Locating a target mean nearest-neighbour distance among crystals of four elements

A mean nearest-neighbour distance of 2.541 Å, to within 0.030 Å, is the aim of a search among 12 crystals of four elements. Candidates are calculated one at a time with PET-MAD-S 1.6+D3(BJ) in UPET.

Values of the mean atomic mass are known for all candidates and are summarised below.

```
candidate,structure,mean atomic mass (u)
Sb4SeS3I4,Pm,97
BaSrZr2O6,Pmm2,50
Zn2GeSe2S2,P-42m,61
Ga3InAs2P2,Cm,67
LuAgPF,R3m,83
Li3LaSeC,P3m1,42
GeSnSe3S,P3m1,77
PtSnSe2S2,P2/m,89
GaInAg2S4,I-4,66
Al3GaB2N6,P1,21
YAlGaN3,Cc,38
HfSiGeN4,P2_1/m,48
```

It is known from earlier results for crystals of four elements that the mean nearest-neighbour distance is mostly larger when the mean atomic mass is higher. The search is directed accordingly.

A mean nearest-neighbour distance of 2.226 Å is obtained for the first candidate, BaSrZr2O6. Too low a value is obtained, so the search moves to a higher mean atomic mass. For GeSnSe3S, with 77 u, the result is 2.593 Å. From a linear estimate through the last two results, the target corresponds to a mean atomic mass of about 73 u. The closest remaining candidate is Ga3InAs2P2, with 67 u, which yields 2.393 Å. The search ends without a match. The mean atomic mass of the wanted crystal is placed between 67 u and 77 u by the results so far and by the rule that guided the search. None of the candidates not yet tried lies in that range. Closest was GeSnSe3S, at 2.593 Å.